Selecting a crystal by band gap from crystals that contain lanthanum

Among 16 crystals that contain lanthanum, which one reaches a band gap of 0.64 eV within 0.10 eV? LDA calculations in CP2K 2026.2 test one candidate at a time. Before these calculations, the structures had been relaxed with PBEsol. Known values of the mean atomic mass for all candidates:

<table>
<tr><th>candidate</th><th>structure</th><th>mean atomic mass (u)</th></tr>
<tr><td>LaB3O6</td><td>C2/c</td><td>26.73</td></tr>
<tr><td>LaCuSeO</td><td>P4/nmm</td><td>74.36</td></tr>
<tr><td>NaLaCd4P4</td><td>P2/m</td><td>73.54</td></tr>
<tr><td>La2SbO2</td><td>I4/mmm</td><td>86.32</td></tr>
<tr><td>LaCu3S3</td><td>R-3</td><td>60.82</td></tr>
<tr><td>LaBi3O8</td><td>Cm</td><td>74.49</td></tr>
<tr><td>LaAl2BiO6</td><td>I-42m</td><td>49.78</td></tr>
<tr><td>La2CoP2Se</td><td>P-6m2</td><td>79.61</td></tr>
<tr><td>La2CuO4</td><td>Cmce</td><td>57.91</td></tr>
<tr><td>La2AlFeO6</td><td>R-3</td><td>45.66</td></tr>
<tr><td>LaYSc2O6</td><td>Cm</td><td>41.37</td></tr>
<tr><td>La2ScInO6</td><td>P2_1/c</td><td>53.36</td></tr>
<tr><td>La2Co3</td><td>Cmce</td><td>90.92</td></tr>
<tr><td>K3La2YTe6</td><td>C2/m</td><td>104.13</td></tr>
<tr><td>LaMg2Ni</td><td>Cmcm</td><td>61.55</td></tr>
<tr><td>La2NiP2Se</td><td>P-6m2</td><td>79.57</td></tr>
</table>

The search is guided by a trend seen in earlier results for crystals that contain lanthanum: where the mean atomic mass is higher, the band gap is mostly smaller.

The search starts with La2ScInO6, which gives 3.59 eV.

This is too high, so the next candidate has a higher mean atomic mass: La2Co3, at 90.92 u. It gives 0.00 eV.

By a linear estimate, the target lies at a mean atomic mass of about 84.22 u. The next candidate is La2SbO2, nearest at 86.32 u, with a result of 0.00 eV.

Since the value lies below the target, La2NiP2Se is chosen next for its lower mean atomic mass of 79.57 u. It yields 0.00 eV.

The value is too low. With a lower mean atomic mass of 73.54 u, NaLaCd4P4 is next and gives 0.67 eV.

This is the crystal that was looked for, and the search stops here.